Using GPAW with GLLB-SC, 10 crystals that contain magnesium are screened one at a time for an effective hole mass of 0.28 mₑ, within 0.02 mₑ. Before these calculations, all structures were relaxed using PBEsol.

Known values of the minimum direct gap, from earlier calculations, are as follows.

| candidate | minimum direct gap (eV) |
|---|---|
| Mg3Te2S (I-4m2) | 4.2 |
| BaMg2Sb2 (P-3m1) | 2.6 |
| Mg3Se2S (Cmc2_1) | 5.3 |
| MgCdSeS (R3m) | 3.2 |
| SrMgSe2 (R-3m) | 4.5 |
| MgCdTe2 (R3m) | 2.4 |
| BaMg2Bi2 (P-3m1) | 1.6 |
| MgCd2HgSe4 (Cm) | 1.5 |
| MgCO3 (R-3c) | 8.9 |
| Mg2Zn2Te3Se (Pm) | 1.6 |

Earlier results for crystals that contain magnesium show that those with a larger minimum direct gap mostly have a larger effective hole mass. This guides the choice of candidates. MgCO3 was calculated first and gives 3.40 mₑ. That is too high, so a crystal with a smaller minimum direct gap is next: MgCd2HgSe4, with a minimum direct gap of 1.5 eV. It gives 0.29 mₑ. This is the crystal the search was looking for, so it ends here.